This search looks for the pressure that gives Fe (bcc) a product of resistivity and mean free path of 5.35 ×10⁻¹⁶ Ω m². The tolerance is 0.01 ×10⁻¹⁶ Ω m². Each run uses PBE in Quantum ESPRESSO. The search is limited to 0, 2, 4, 6 and 8 GPa. Runs cannot be made at any other setting.

The search starts at 6 GPa. The result is 5.41 ×10⁻¹⁶ Ω m². The value is too high. With only one run, the right direction is unclear. The second run, at 2 GPa, gives 5.50 ×10⁻¹⁶ Ω m². The last two runs suggest, on a straight line, a setting of about 8.7 GPa. The nearest available one is 8 GPa. At 8 GPa, the value is 5.35 ×10⁻¹⁶ Ω m². That is close enough to 5.35 ×10⁻¹⁶ Ω m². No further runs are needed.